Target: a band gap of 1.982 eV, within 0.200 eV, among 10 crystals of space group R-3c. Candidates are computed one by one using LAK in VASP 6.6.1. Relaxation of the structures was done earlier with PBEsol. Known values of the mean atomic mass for the candidates:

| candidate | mean atomic mass (u) |
|---|---|
| InF3 | 43 |
| Cs6Cl4O | 87 |
| Al2O3 | 20 |
| LiNbO3 | 30 |
| V2O3 | 30 |
| Ag2I3 | 119 |
| Pd2RuBi3 | 157 |
| ScBO3 | 21 |
| CrF3 | 27 |
| YFeO3 | 39 |

For crystals of space group R-3c, earlier results mostly pair a higher mean atomic mass with a smaller band gap, and this guides the search.

The first candidate is ScBO3, with a band gap of 5.095 eV.

Above the target, hence Cs6Cl4O next, whose mean atomic mass of 87 u is higher. Result: 2.343 eV.

Too high. Next is Ag2I3, with the higher mean atomic mass of 119 u, giving 0.000 eV.

The search ends without a match. The results so far and the search rule put the wanted mean atomic mass between 87 u and 119 u, and no untried candidate falls in that range. The closest result was that of Cs6Cl4O, at 2.343 eV.